For SiGeN2O (P2_1), the minimum direct gap depends on the thickness of a film with (001) faces. Using PBEsol in GPAW 26.7.0, we search for the thickness of a film with (001) faces that gives 2.828 eV, within 0.010 eV. Consider only 4.8, 9.6, 14.4 and 19.2 Å, since runs at any other setting are not possible here.

We begin at 9.6 Å and obtain 2.965 eV. The first value lies above the target. A second run at 19.2 Å is needed to find the direction, and it yields 3.062 eV. Wrong direction. We try 4.8 Å instead, which gives 2.824 eV. This meets the target of 2.828 eV within the tolerance. The search ends after three runs.